One at a time, candidates from 14 films that contain iron are calculated with PBE in Quantum ESPRESSO 7.5 until one shows a maximum atomic spin moment of 2.91 μB, within 0.05 μB.

Earlier calculations give the density of states near the Fermi level of each candidate, as listed below.

```
candidate       crystal structure                    film  DOS within 0.2 eV of the Fermi level (states/eV per atom)
FePd(10-10)                  R-3m                   4.7 Å                                                       0.80
Fe3C2(110)                 I4/mmm                   4.0 Å                                                       0.68
CrFeCoSi(110)               F-43m                   4.0 Å                                                       1.07
Fe2MoB4(001)                 Immm                  12.6 Å                                                       0.52
LaMnFeGe2(100)              I-4m2                   6.2 Å                                                       0.76
MgFeB4(11-20)              P6/mmm                   9.0 Å                                                       0.41
Fe2Ni2W(0001)                   –   8 Å, W at the surface                                                       1.15
YFe2B2(100)                I4/mmm                   3.6 Å                                                       0.74
FeSi2(111)               fluorite                  12.4 Å                                                       0.81
Mn3FeB4(001)                    –  8 Å, Fe at the surface                                                       0.65
FeCo(010)                  P2_1/m                  12.0 Å                                                       0.91
LiFeAs(100)                P4/nmm                   3.8 Å                                                       0.60
FeNi4(100)                   C2/m                  10.8 Å                                                       1.33
Mn2Fe3B5(010)                   –  7 Å, Mn at the surface                                                       0.69
```

Earlier results for films that contain iron show that those with a higher density of states near the Fermi level mostly have a larger maximum atomic spin moment. This relation guides the choice among the candidates.

1. For Mn2Fe3B5(010), the first candidate, the calculated maximum atomic spin moment is 2.45 μB.
2. To raise the value, a crystal with a higher density of states near the Fermi level is needed. FeSi2(111), with 0.81 states/eV per atom, gives 0.00 μB.
3. The result for FeSi2(111) moved away from the target, against the rule of thumb, so the density of states near the Fermi level is not all that counts. The search goes on. Since the value is too low, FeNi4(100) is chosen next for its higher density of states near the Fermi level of 1.33 states/eV per atom. It yields 2.89 μB.

It is thus the crystal that was looked for.